I search 10 crystals that contain silicon for a minimum direct gap of 4.3 eV, within 0.2 eV, calculating each candidate in turn with PBEsol in FLEUR MaX-R8.1. The geometries come from a prior relaxation carried out with r2SCAN.

The candidates and their known mean atomic mass are as follows.

| candidate | structure | mean atomic mass (u) |
|---|---|---|
| Si7Ge | Pmm2 | 33.7 |
| CdAgAuSiS4 | I-4 | 71.7 |
| SiGe | Pmma | 50.4 |
| Cs2SiF6 | Fm-3m | 45.3 |
| CrSi2 | P6_422 | 36.1 |
| MgCu2SiSe2S2 | Fmm2 | 50.2 |
| SiGe3O8 | R-3 | 31.2 |
| Si3CO8 | C2/m | 18.7 |
| SiGe | wurtzite | 50.4 |
| Si3N4 | P6_3/m | 20.0 |

The choice follows what earlier results show for crystals that contain silicon, namely that the minimum direct gap tends to fall as the mean atomic mass rises.

For SiGe (Pmma), the first candidate, the minimum direct gap comes out as 0.5 eV.

The result is below the target. Next is Si3N4, with a lower mean atomic mass of 20.0 u, which gives 4.4 eV.

This is the crystal I was looking for, so the search ends here.